# A hunt through crystals that contain hafnium for a target density

Out of 11 crystals that contain hafnium, which one comes to a density of 11.190 g/cm³, within 0.200 g/cm³? We check the candidates one after another with PET-MAD-S 1.6 in UPET. Each candidate's mean atomic mass is known in advance, as the table shows:

| candidate | mean atomic mass (u) |
|---|---|
| Zr3HfO8 (Amm2) | 48.35 |
| Zr3Hf3N4O6 (Cm) | 60.07 |
| Zr3Hf3CN5 (P2/m) | 74.27 |
| HfSi4C5 (Cm) | 35.09 |
| HfSi2O6 (C2) | 36.74 |
| Zr3HfO8 (I-42m) | 48.35 |
| Hf2CS (P6_3/mmc) | 100.26 |
| HfSi (Cmmm) | 103.29 |
| ZrHf2N2 (P2/m) | 95.24 |
| Zr3HfC4 (P4/mmm) | 62.53 |
| CaLiLaHf3O9 (P3m1) | 57.69 |

Previous results give us a rule of thumb for crystals that contain hafnium. When their mean atomic mass is higher, their density is mostly higher too, and this guides the choice. We start with Zr3HfC4, which comes out at 7.984 g/cm³. The value lies below the target. A crystal with a higher mean atomic mass should help, so ZrHf2N2 (95.24 u) is next, giving 11.205 g/cm³. That matches the target of 11.190 g/cm³, so this crystal is the one the search was after.